**Finding the number of layers that gives SnS2 (CdI2 type) a prescribed minimum direct gap**

The question to be answered is at which number of layers the minimum direct gap of SnS2 (CdI2 type) reaches 1.601 eV, within 0.004 eV. It is answered by calculations with LDA in GPAW. The crystal structures had been relaxed with PBE+D3(BJ) before these calculations were made. Calculations can be carried out at the following settings only: 1, 2, 3 and 5 layers.

A starting value of 1.547 eV is obtained at 5 layers. The value from the first run, made at a limiting setting, is too low. The search is thus confined to one side, and 3 layers is tried next, giving 1.603 eV. The required value, 1.601 eV, is reproduced within the tolerance, and the search is concluded.